## Lattice parameter c of InTlSeS (P4/mmm) as a function of pressure

A series of PBE calculations with VASP 6.6.1 was used to identify the pressure at which the lattice parameter c of InTlSeS (P4/mmm) comes to 5.787 Å, within 0.003 Å. Calculations are available only at the following settings: 0, 0.5, 1 and 2 GPa.

The first run, at 0 GPa, gives 5.848 Å.
It is known that pressure usually shortens the lattice parameters. As the value so far was too high, the search moved to 1 GPa, where the result was 5.817 Å.
Drawing a straight line through the two most recent runs gives an estimate of about 1.97 GPa. The nearest setting available is 2 GPa, which yields 5.787 Å.
With 5.787 Å at 2 GPa, the target of 5.787 Å is reached after three runs.